Using MACE-MPA-0 in MACE 0.3.16, we calculate the elastic constant C13 of 13 crystals of space group P31m that contain nitrogen one by one until we find an elastic constant C13 of 85.84 GPa within 2.00 GPa.

Previous calculations have already given the formation energy of all candidates, summarised below.

| candidate | formation energy (eV/atom) |
|---|---|
| In6As3P2N | -0.138 |
| Sc2AlGa3N6 | -1.037 |
| In6P5N | -0.146 |
| Sc2AlGa3P5N | -0.524 |
| HfAlN | -0.778 |
| Cd2BiTe6N | 0.134 |
| Ga3B2SbAs3N3 | -0.014 |
| Al5GaN6 | -1.306 |
| Al2Ga3InAs3N3 | -0.370 |
| Al3Ga2InN6 | -0.875 |
| In6Sb5N | -0.039 |
| Mg3Si2GeN6 | -0.745 |
| Al2Ga3InP3N3 | -0.452 |

Earlier results for crystals of space group P31m that contain nitrogen show that those with a higher formation energy mostly have a lower elastic constant C13. We use this to decide which candidate to try next. The first candidate is Al2Ga3InAs3N3, and its elastic constant C13 comes out as 51.56 GPa. As the value falls short of the target, the next candidate is chosen with a lower formation energy. This is Al3Ga2InN6 (-0.875 eV/atom), which yields 78.07 GPa. From the last two results, a linear estimate gives a formation energy of about -1.023 eV/atom. Among the crystals not yet calculated, Sc2AlGa3N6 is closest with -1.037 eV/atom. Its result is 86.37 GPa. That makes it the crystal we set out to find.